We look for a crystal among 11 crystals that contain titanium with a volume per atom of 15.1 Å³. A deviation of up to 0.3 Å³ is accepted. Each candidate is calculated separately with GPAW 26.7.0 at the PBEsol+D3(BJ)+ATM level.

We list the mean atomic mass of each candidate, which is already known.

| candidate | structure | mean atomic mass (u) |
|---|---|---|
| TiRh | CsCl type | 75.39 |
| TiAg | P4/nmm | 77.87 |
| TiO | WC type | 31.93 |
| Ti2O | CdI2 type | 37.24 |
| TiAu | CsCl type | 122.42 |
| Ti3Ta | Fm-3m | 81.14 |
| Ti3Pt | Pm-3n | 84.67 |
| TiSi | Cmmm | 37.98 |
| Ti3Si | Fm-3m | 42.92 |
| TiNi | CsCl type | 53.28 |
| TiB2 | P6/mmm | 23.16 |

In earlier results for crystals that contain titanium, candidates whose mean atomic mass is higher mostly have a volume per atom that is larger. We rely on this when choosing.

The search begins with TiO, which gives 9.3 Å³. The value falls short. Ti3Pt has a higher mean atomic mass, namely 84.67 u. We calculate it and get 15.0 Å³. The result is close enough to the target. So this crystal is the one we wanted.